Goal: find the strain along [0001] under uniaxial stress that gives Na6BiSb (P-6m2) a mean nearest-neighbour distance of 3.109 Å, to within 0.002 Å. Method: PET-MAD-S 1.6 in UPET. Runs are possible only at -1, 0, +1 and +2 %.

Starting at 0 % gives 3.126 Å.

The value so far is too high. Since stretching a crystal usually moves its atoms apart, the next setting is -1 %. It gives 3.110 Å. This is within the tolerance. The search ends after two runs.